## A target minimum direct gap among crystals that contain mercury

Which of 10 crystals that contain mercury has a minimum direct gap of 1.63 eV, within 0.06 eV? The minimum direct gap is calculated for one candidate at a time with SCAN in GPAW. The structures used here are not relaxed with the same method. They were relaxed earlier with r2SCAN.

The table below lists the mean atomic mass of each candidate, which is already known.

```
candidate   structure  mean atomic mass (u)
Zn3HgS4          P3m1                    66
Li2HgSiSe4      I-42m                    70
HgPb3S4          P3m1                   119
ZnHg3S4         P-43m                    99
Cd2HgS3          P3m1                    87
Cd2HgSe3         P3m1                   110
Cu2HgSiSe4      I-42m                    84
ZnHg3SeS3          Pm                   105
Mg3HgS4          P3m1                    50
Cd3HgS4          P3m1                    83
```

Earlier results for crystals that contain mercury show that those with a higher mean atomic mass mostly have a smaller minimum direct gap. This rule guides the choice of the next candidate. The first calculation is for ZnHg3SeS3 and gives 0.18 eV. To raise the result, we choose a lower mean atomic mass. The candidate Zn3HgS4 (66 u) gives 1.22 eV. From the last two results, a straight line points to a mean atomic mass near 51 u. Mg3HgS4 is nearest among those left, with 50 u, and gives 1.66 eV. The result lies within the tolerance around the target, which makes this crystal the answer to the search.